A maximum zone-centre phonon frequency without LO shift of 635.7 cm⁻¹, within 30.0 cm⁻¹, is sought among 11 crystals of three elements, calculating the candidates one by one with PBEsol in the unnamed code. The following table gives, for each candidate, the volume per atom obtained in earlier calculations.

```
candidate	volume per atom (Å³)
AlCuRh2 (Pmm2)	13.088
In2Au2Sn (P-3m1)	23.194
Zn2SeS (Pmn2_1)	20.735
SrHgBr3 (R3c)	34.309
Ag3PO4 (R3c)	13.479
In2Ni3Sn (P6/mmm)	16.729
TiWN2 (P-6m2)	9.734
Li3Ag5O4 (C2/m)	14.320
V2AlC (R3m)	11.690
Cs5RbF6 (P-3m1)	25.645
CoPtCl6 (R-3)	19.911
```

Earlier results for crystals of three elements show that those with a larger volume per atom mostly have a lower maximum zone-centre phonon frequency without LO shift. The choice of candidate follows this rule.

1. The first candidate is AlCuRh2, with a maximum zone-centre phonon frequency without LO shift of 333.1 cm⁻¹.
2. Since the result is too low, TiWN2 is taken next, with its smaller volume per atom of 9.734 Å³. It gives 627.2 cm⁻¹.

This is the crystal in question, and no further candidates need be examined.